### Choosing the pressure at which SiGeSnS6 (Cc) attains a required volume per atom

This section looks for the pressure at which the volume per atom of SiGeSnS6 (Cc) comes to 25.02 Å³ (to within 0.20 Å³). The calculations use PBE in GPAW. Runs are possible at 0, 1, 2 and 3 GPa and at no other settings.

Starting at 3 GPa, we obtain 22.81 Å³. So far the result is too low. Given that pressure lowers the volume per atom, the setting on the side indicated is 2 GPa, and it yields 23.59 Å³.

The last two points, joined by a straight line, reach the target at about 0.2 GPa. The closest available setting, 0 GPa, gives 25.78 Å³. A straight line through the last two runs reaches the target at about 0.7 GPa. The nearest available setting is 1 GPa, which gives 24.55 Å³. The search ends without a setting that fits. Between 0 GPa and 1 GPa, which sit next to each other among the available settings, the results bracket 25.02 Å³ but both miss the tolerance. The nearer one is 1 GPa, giving 24.55 Å³, and a straight-line estimate places the target at about 0.6 GPa.